At which biaxial strain in the plane normal to [001] does the volume per atom of SiGe (wurtzite) come to 21.43 Å³, within 0.02 Å³? This question is addressed by r2SCAN calculations performed with the unnamed code. Runs are available exclusively at -0.41, 0, +0.33 and +0.81 %, and no intermediate settings were examined.

Starting at 0 %, we obtain 21.30 Å³.

The present value is too low. Because stretching a crystal usually gives it more volume, the appropriate next setting is +0.33 %, and this yields 21.42 Å³. Agreement with 21.43 Å³ is thus achieved within the tolerance, concluding the search after two runs.